**Setting the Fermi velocity of Ga2BiAs (P-4m2) by adjustment of pressure**

The objective is a Fermi velocity of 10.352 ×10⁵ m/s for Ga2BiAs (P-4m2), to within 0.010 ×10⁵ m/s, by adjusting the pressure. Each run is an r2SCAN calculation in VASP. Calculations are available only at the following settings: 0, 0.5, 1, 1.5 and 2 GPa.

A first calculation at 1.5 GPa yields 10.582 ×10⁵ m/s. This is above the target. As a single run does not show in which direction to move, a second run is made at 2 GPa. It gives 10.654 ×10⁵ m/s. Drawing a straight line through the two most recent results gives an estimate of about -0.10 GPa. At 0 GPa, the nearest setting available, the value is 10.357 ×10⁵ m/s. The result agrees with the target of 10.352 ×10⁵ m/s within the tolerance, so no further runs are needed.